This section identifies which of 11 crystals with the cubic Laves structure has a density of 6.2 g/cm³, within 0.4 g/cm³. The density is calculated for one candidate at a time with PBE in VASP 6.6.1.

The mean atomic mass of each candidate is already known and is listed below.

```json
[
  {"candidate": "ZnIn2", "mean atomic mass (u)": 98},
  {"candidate": "ZrIr2", "mean atomic mass (u)": 159},
  {"candidate": "LiHg2", "mean atomic mass (u)": 136},
  {"candidate": "In2Cl", "mean atomic mass (u)": 88},
  {"candidate": "ZrTa2", "mean atomic mass (u)": 151},
  {"candidate": "CsCd2", "mean atomic mass (u)": 119},
  {"candidate": "ZrB2", "mean atomic mass (u)": 38},
  {"candidate": "Ge2N", "mean atomic mass (u)": 53},
  {"candidate": "ZrMo2", "mean atomic mass (u)": 94},
  {"candidate": "ScAl2", "mean atomic mass (u)": 33},
  {"candidate": "K2H", "mean atomic mass (u)": 26}
]
```

For crystals with the cubic Laves structure, previous results show a higher density in most cases where the mean atomic mass is higher. This relation directs the search. The first candidate is ScAl2, with a density of 3.0 g/cm³. The value lies below the target. The search therefore moves to Ge2N, with a higher mean atomic mass of 53 u, and obtains 5.3 g/cm³. As the result falls short of the target, the next candidate has a higher mean atomic mass. This is In2Cl, at 88 u, which gives 4.9 g/cm³. For In2Cl, the value departs from the target rather than approaching it. The mean atomic mass thus accounts for only part of the variation, and further candidates are needed. Since the result is too low, ZnIn2 is chosen next for its higher mean atomic mass (98 u). Its calculation yields 6.0 g/cm³. This crystal thus meets the target of 6.2 g/cm³ within the tolerance and ends the search after four runs.